## Setting the electron affinity of MoS2 (P6_3/mmc) through the choice of number of layers

For MoS2 (P6_3/mmc), the number of layers giving an electron affinity of 4.30 eV within 0.01 eV is located with PBEsol+SOC calculations in GPAW 26.7.0. The calculations use structures previously relaxed with PBE+D3(BJ). Computations were restricted to 1, 2, 3 and 4 layers.

A first run at 3 layers gives 4.39 eV. The result is above the target. To find the direction, a second run is made at 1 layer, which gives 4.21 eV. The target lies between the results at 1 layer and 3 layers, so the next run is at 2 layers, between them. It gives 4.30 eV. This is within tolerance: 2 layers gives 4.30 eV, found in three runs.